**A computational search of crystals of space group R3 for a specified band gap**

This search targets a band gap of 2.54 eV, within 0.10 eV, among 10 crystals of space group R3. Each candidate is calculated separately with PBE in GPAW 26.7.0. The crystal structures were relaxed beforehand with PBEsol. The following table gives the known mean atomic mass of every candidate.

| candidate | mean atomic mass (u) |
|---|---|
| Ti2ZnCdO6 | 37.0 |
| Al2GaInSe6 | 71.2 |
| TiRu2BiO6 | 55.5 |
| TiFe2BiO6 | 46.5 |
| HfZn2SiO6 | 43.3 |
| AlGa7As6N2 | 62.0 |
| Sc3AlO6 | 25.8 |
| Cd2SiGeO6 | 42.2 |
| MgCdGeSnO6 | 42.4 |
| Zn2GePbO6 | 50.7 |

The choice of the next candidate follows a trend seen in earlier results for crystals of space group R3: a higher mean atomic mass mostly accompanies a smaller band gap.

The first candidate is TiRu2BiO6, with a band gap of 0.00 eV. Since the value lies below the target, we choose Cd2SiGeO6, a crystal with a lower mean atomic mass (42.2 u). It returns 2.08 eV. Linear estimation gives a mean atomic mass of about 39.3 u for the target. Among the candidates left, Ti2ZnCdO6 lies nearest at 37.0 u, and its result is 3.13 eV. No remaining candidate has a mean atomic mass in the expected range of 37.0 u to 42.2 u, a range that follows from the results and the search rule together. The search therefore stops after three runs. The closest result is 2.08 eV, for Cd2SiGeO6.